Task: find the shear strain between [100] and [001] at which Ge2SeS (Pmn2_1) has a band gap of 1.345 eV (tolerance 0.004 eV). Method: mBJ, in VASP. Before these calculations, the structures had been relaxed with rVV10. Restriction: the setting is limited to 0, +1.2, +2.4 and +3.6 %.

The first run is at +2.4 % and gives 1.394 eV. Above the target, with no direction known from a single run. Run 2, at +3.6 %: 1.346 eV. The target is 1.345 eV, and this result is within the tolerance. Total: two runs.